Choosing the pressure that gives MgAg (CsCl type) a wanted melting point

The question is at which pressure the melting point of MgAg (CsCl type) reaches 1722 K, within 40 K. Calculations with PBEsol in VASP answer it. Melting points come from a machine-learned potential, with a correction to PBEsol. The available settings are limited to 0, 4, 8, 12 and 16 GPa.

We begin with a run at 0 GPa. This gives 1098 K.

The first run was made at a setting at one end of the range, and its value was too low, so only settings on one side remain. The next run therefore uses 8 GPa, which gives 1501 K.

The last two runs define a straight line. That line meets the target at about 12.4 GPa. The next run is at the nearest available setting, 12 GPa, and gives 1714 K.

The result lies within the tolerance. The search took three runs in total.